The aim is to find the biaxial strain in the (0001) plane at which Sb2Te3 (R-3m) attains a mean nearest-neighbour distance of 3.0110 Å, to within 0.0020 Å. Calculations with LDA in CP2K provide the answer. Runs are available at -4.5, -3, -1.5 and 0 % and at no other settings.

At -4.5 %, the first calculation yields 2.9853 Å.

The current result is too low, and stretching a crystal usually moves its atoms apart. The next run therefore uses -1.5 % and yields 3.0107 Å. With this result inside the tolerance, the search concludes.